## Locating a specified density among crystals with the antifluorite structure

Candidates: 12 crystals with the antifluorite structure. The density of each is calculated in turn with PBE in CP2K until one reaches 7.85 g/cm³ within 0.60 g/cm³.

For guidance, the already known mean atomic mass of the candidates is tabulated below.

```
candidate	mean atomic mass (u)
Ca2Si	36.08
K2S	36.75
Co2P	49.61
Li2S	15.31
Mg2Pt	81.23
Ir2N	132.82
Ir2P	138.47
Ag2Sn	111.48
Ta2Ni	140.20
Rb2Te	99.51
Rh2P	78.93
V2Ni	53.53
```

Earlier results for crystals with the antifluorite structure show that a higher mean atomic mass mostly goes with a higher density. This guides the choice among crystals with the antifluorite structure.

Starting with Mg2Pt, the calculated density is 6.41 g/cm³.

The last value is too low. Moving to a higher mean atomic mass, the next candidate is Rb2Te, with 99.51 u. It gives 3.10 g/cm³.

Contrary to expectation, the result for Rb2Te moved away from the target. This shows that the mean atomic mass does not account for everything. The search continues from here. To raise the value, a crystal with a higher mean atomic mass is taken: Ir2P, at 138.47 u. Its result is 15.90 g/cm³.

From a straight line through the two latest results, the target corresponds to a mean atomic mass of about 113.97 u. The next candidate is Ag2Sn, at 111.48 u, with a result of 7.74 g/cm³.

Ag2Sn meets the target with 7.74 g/cm³, after four runs.